Selection by longitudinal speed of sound within crystals that contain tungsten

Which of 11 crystals that contain tungsten has a longitudinal speed of sound of 5.83 km/s, to within 0.07 km/s? To answer this, candidates are calculated one after another with vdW-DF-C09, using SIESTA. The mean nearest-neighbour distance of each candidate is known from earlier calculations and is listed below.

| candidate | mean nearest-neighbour distance (Å) |
|---|---|
| W2S5O (I4/mmm) | 2.175 |
| RuW (WC type) | 2.731 |
| WMo (CsCl type) | 2.729 |
| WO3 (P4/nmm) | 1.839 |
| WS3 (ReO3 type) | 2.327 |
| WO3 (ReO3 type) | 1.907 |
| WS2O (P4/mmm) | 2.116 |
| WO3 (P6/mmm) | 1.909 |
| WSO2 (P4/mmm) | 2.015 |
| RhW (WC type) | 2.727 |
| WO3 (Cmcm) | 1.823 |

The choice among the candidates draws on earlier results for crystals that contain tungsten, in which those with a larger mean nearest-neighbour distance mostly have a lower longitudinal speed of sound. The search started from WS3, for which the calculated longitudinal speed of sound is 5.96 km/s. The last result is too high, so a crystal with a larger mean nearest-neighbour distance was taken next: WMo, with a mean nearest-neighbour distance of 2.729 Å. It gave 5.82 km/s. The search ends with WMo, whose value of 5.82 km/s satisfies the target of 5.83 km/s. In total, two runs were required.